A search for a set maximum zone-centre phonon frequency without LO shift across crystals of space group P3m1

The task is to find which of 11 crystals of space group P3m1 has a maximum zone-centre phonon frequency without LO shift of 684 cm⁻¹, within 20 cm⁻¹. We calculate the maximum zone-centre phonon frequency without LO shift one candidate at a time with PET-OMat-S in UPET 0.3.1. We already know the volume per atom of each candidate from earlier calculations, listed here.

```
candidate   volume per atom (Å³)
Al2GaInP4                   22.2
Zn3Cd3SeS5                  23.7
ZnCrSe2                     24.1
NbMo2CN2                    10.6
ZrNb2Mo3N6                  10.9
Ge3TeSeS                    24.4
InB2N3                       8.9
Ta3NbC2                     14.0
InAgSe2                     29.3
BeCd2Te3                    31.6
Ca3SiS                      29.1
```

The choice draws on earlier results for crystals of space group P3m1: where the volume per atom is larger, the maximum zone-centre phonon frequency without LO shift is mostly lower.

The first calculation, for Ca3SiS, returns a maximum zone-centre phonon frequency without LO shift of 312 cm⁻¹. The result falls short of the target. We move to a smaller volume per atom and take Al2GaInP4 (22.2 Å³), which yields 433 cm⁻¹. Too low. The next choice is ZrNb2Mo3N6, with a smaller volume per atom of 10.9 Å³, and it returns 607 cm⁻¹. The value undershoots, so we select InB2N3, whose volume per atom of 8.9 Å³ is smaller. This gives 1228 cm⁻¹. From the last two results, a linear estimate gives a volume per atom of about 10.7 Å³. The closest candidate left is NbMo2CN2 (10.6 Å³), which gives 695 cm⁻¹. The result lies within the tolerance, so this is the crystal we look for, found after five runs.